### Identifying a crystal with the target minimum direct gap among films that contain selenium

We search 11 films that contain selenium for a minimum direct gap of 0.806 eV, within 0.050 eV, with one PBEsol calculation in the unnamed code per candidate. Previously calculated mean nearest-neighbour distances of the candidates are given in the table below.

```json
[
  {"candidate": "ZnHg3Te2Se2(010)", "crystal structure": "Cm", "film": "6.6 Å", "mean nearest-neighbour distance (Å)": 2.5656},
  {"candidate": "Pb3Se2S(010)", "crystal structure": "Immm", "film": "6.0 Å", "mean nearest-neighbour distance (Å)": 2.7546},
  {"candidate": "Ag2SiSe3(100)", "crystal structure": "Cmc2_1", "film": "18.0 Å", "mean nearest-neighbour distance (Å)": 2.3674},
  {"candidate": "SnPb2Se3(11-20)", "crystal structure": "P-3m1", "film": "8.5 Å", "mean nearest-neighbour distance (Å)": 2.8055},
  {"candidate": "CdSn4Se5(100)", "crystal structure": "I4/m", "film": "9.3 Å", "mean nearest-neighbour distance (Å)": 2.7553},
  {"candidate": "Zn2BeTeSe2(11-20)", "crystal structure": "P3m1", "film": "6.0 Å", "mean nearest-neighbour distance (Å)": 2.3150},
  {"candidate": "ZrSe2(100)", "crystal structure": "P2_1/c", "film": "12.8 Å", "mean nearest-neighbour distance (Å)": 2.5955},
  {"candidate": "ZnBe2CdTe3Se(010)", "crystal structure": "Cm", "film": "10.3 Å", "mean nearest-neighbour distance (Å)": 2.3792},
  {"candidate": "Cd5SeS4(11-20)", "crystal structure": "R3m", "film": "4.2 Å", "mean nearest-neighbour distance (Å)": 2.4559},
  {"candidate": "CdSe(10-10)", "crystal structure": "wurtzite", "film": "7.4 Å", "mean nearest-neighbour distance (Å)": 2.5660},
  {"candidate": "Zn5TeSe2S2(010)", "crystal structure": "Imm2", "film": "8.0 Å", "mean nearest-neighbour distance (Å)": 2.3577}
]
```

Since earlier results for films that contain selenium show that a larger mean nearest-neighbour distance mostly goes with a smaller minimum direct gap, the choice follows this trend.

We start with CdSe(10-10), whose minimum direct gap comes out as 1.321 eV.

The value exceeds the target, so CdSn4Se5(100), with a larger mean nearest-neighbour distance of 2.7553 Å, comes next and gives 0.745 eV.

A straight line through the last two points gives a mean nearest-neighbour distance of about 2.7353 Å. We take Pb3Se2S(010), whose mean nearest-neighbour distance of 2.7546 Å is nearest among those left, and obtain 1.226 eV.

Based on the results so far and the search rule, the wanted crystal should have a mean nearest-neighbour distance between 2.7546 Å and 2.7553 Å, but none of the untried candidates falls in this range. The closest result was that of CdSn4Se5(100), 0.745 eV.